## ZrHfS4 (P-3m1): adjusting the strain along [1-100] under uniaxial stress to reach a set effective hole mass

Suppose we need ZrHfS4 (P-3m1) with an effective hole mass of 0.711 mₑ, within 0.003 mₑ. Which strain along [1-100] under uniaxial stress achieves this? Calculations with LDA in GPAW 26.7.0 will tell. Structural relaxation was not part of these runs: it had been done before with PBE+D3(BJ). Calculations are available only at the following settings: -2.4, -1.6, -0.8 and 0 %.

We begin at −2.4 % and obtain 0.541 mₑ.

Since the opening run sat at an end of the available settings and fell short of the target, the search can move in one direction only. The next candidate is −1.6 %, which yields 0.686 mₑ.

The last step helped but did not go far enough. At 0 % the result is 0.717 mₑ.

The results at −1.6 % and 0 % bracket the target. At −0.8 %, in between, we obtain 0.710 mₑ.

Here the result meets the target within the tolerance, and the search is complete after four runs.

The table below lists every run described above, in the order in which it was made.

| strain (%) | hole mass (mₑ) |
|---|---|
| −2.4 | 0.541 |
| −1.6 | 0.686 |
| 0 | 0.717 |
| −0.8 | 0.710 |